Target: a mean nearest-neighbour distance of 2.966 Å for MgI2 (CdI2 type), give or take 0.002 Å. The setting to find is the biaxial strain in the (0001) plane. Calculations are done with optB88-vdW in SIESTA 5.4.2. The available settings are -1.6, -0.8, 0, +0.8 and +1.6 %. There are no runs at any other setting.

At 0 %, the result is 2.962 Å. We know that stretching a crystal usually moves its atoms apart. With the current value too low, that points to +0.8 %, and the run there gives 2.972 Å. No available setting hits 2.966 Å within the tolerance. The two neighbours 0 % and +0.8 % bracket it, and of these 0 % is closer, at 2.962 Å. Linear interpolation between them puts the target at about +0.32 %.